Matching a wanted Young's modulus among crystals of space group Imm2

Goal: find which of 8 crystals of space group Imm2 has a Young's modulus of 73 GPa, within 10 GPa. Candidates are calculated one at a time with PET-OMat-S in UPET. The mean nearest-neighbour distance of each candidate is known from earlier calculations:

```
candidate,mean nearest-neighbour distance (Å)
CoNiRu,2.505
HfTiNbN3,2.175
TaNbVC3,2.171
NiPtRuSi6,2.392
B5As2N3,1.661
Eu2MnCrBi4,3.121
ZrWN2,2.209
Ta2SeC,2.375
```

Earlier results show that for crystals of space group Imm2 the mean nearest-neighbour distance and the Young's modulus mostly move in opposite directions: a larger mean nearest-neighbour distance, a lower Young's modulus. The choice follows this rule.

We start with ZrWN2. Its Young's modulus comes out as 475 GPa.

Too high. We move to a larger mean nearest-neighbour distance and take Eu2MnCrBi4 (3.121 Å), which gives 55 GPa.

Below target. The next candidate, CoNiRu, has a smaller mean nearest-neighbour distance of 2.505 Å and gives 300 GPa.

The search has ended without a match. The results so far and the search rule put the wanted mean nearest-neighbour distance between 2.505 Å and 3.121 Å, but no untried candidate falls in that range. The closest result came from Eu2MnCrBi4, with 55 GPa.